At which biaxial strain in the (0001) plane does the volume per atom of Si3Ge2 (R3m) come to 20.97 Å³, within 0.08 Å³? This is answered with calculations in VASP, using PBE. We can run calculations at the following settings only: -2.4, -1.2, 0, +1.2 and +2.4 %.

The first run is at 0 %. It gives 21.64 Å³. The last value was too high. It is known that stretching a crystal usually gives it more volume. We therefore try -2.4 %. With this setting the result is 20.80 Å³. The target lies between the results at -2.4 % and 0 %. The next run is therefore at -1.2 %, which lies between them. It gives 21.22 Å³. Between -2.4 % and -1.2 % the result passes the target of 20.97 Å³. Neither of these neighbouring settings lands within the tolerance. There is no further setting between them. The closest is -2.4 %, giving 20.80 Å³. Linear interpolation places the target at about -1.9 %.